# The share of As replaced by P at which InAs (zinc blende) attains a chosen bulk modulus

Here the question is at which share of As replaced by P the bulk modulus of InAs (zinc blende) comes to 58 GPa (within 1 GPa). Calculations with PBE in GPAW provide the answer. Runs are available at 0, 25, 50, 75 and 100 % and at no other settings.

Beginning at 25 %, we find 52 GPa. This is too low, and a single run does not tell us which way to go, so we made a second run at 50 %. It gives 54 GPa. Following a straight line through the two most recent runs, we expect the target around 100 %. At 100 %, the nearest available setting, we obtain 61 GPa. From a straight line through the last pair of results, the target should be reached near 79 %. The nearest setting available to us is 75 %, and it yields 58 GPa. This is within the tolerance of the target value, so the search ends here after four runs.